Tuning the lattice parameter a of CaSi (Cmcm) by pressure

Find the pressure at which CaSi (Cmcm) has a lattice parameter a of 4.5337 Å, within 0.0100 Å. The runs use PBE in GPAW. The available settings are limited to 0, 2, 4, 6 and 8 GPa.

Run 1, at 2 GPa, gives 4.4820 Å.

With the value too low and given that pressure usually shortens the lattice parameters, the search moves to 0 GPa. Result: 4.5390 Å.

The result meets the target 4.5337 Å within the tolerance, so no further run is needed.